Finding the strain along [0001] under uniaxial stress at which NbW2CN2 (P-6m2) reaches a chosen volume per atom

The question here is at which strain along [0001] under uniaxial stress the volume per atom of NbW2CN2 (P-6m2) reaches 10.067 Å³, within 0.010 Å³. Calculations with LDA in VASP answer it. Since the calculations can only be done at -2.4, -1.2, 0, +1.2 and +2.4 %, the question really comes down to which of these settings gets closest.

A first run at 0 % gives 10.196 Å³. The current result is too high, and stretching a crystal usually gives it more volume. Putting those two together, the next setting to try was -2.4 %. It gave 10.067 Å³. Since this is within the tolerance, the search is finished, with two runs in total.